Density across crystals of three elements: locating a target value

Which of 8 crystals of three elements reaches a density of 5.7 g/cm³, to within 0.1 g/cm³? Candidates are calculated in turn with PET-OMAD-S in UPET.

Each candidate comes with a known mean atomic mass, listed here.

| candidate | structure | mean atomic mass (u) |
|---|---|---|
| ScZr2B6 | R-3m | 32.47 |
| Zn2SeS | Pmn2_1 | 60.45 |
| ZnSnP2 | I-42d | 61.51 |
| RbAg3Br4 | Pm-3m | 91.09 |
| NaLiTe | P4/nmm | 52.51 |
| Al5GaP6 | Pm | 32.54 |
| Cu3Au3Bi2 | Amm2 | 149.94 |
| CaAlGe | P-6m2 | 46.56 |

Within crystals of three elements, those with a higher mean atomic mass have mostly shown a higher density in earlier results, and the selection follows this rule.

The search opens with Al5GaP6, at 2.6 g/cm³.

The next candidate, ZnSnP2, has a higher mean atomic mass of 61.51 u, chosen because the last result was too low. Its result is 4.6 g/cm³.

A straight line through the last two results puts the target at a mean atomic mass of about 77.44 u. Of the remaining candidates, RbAg3Br4 comes nearest with 91.09 u and gives 5.7 g/cm³.

The search therefore ends here, with this crystal as the one sought.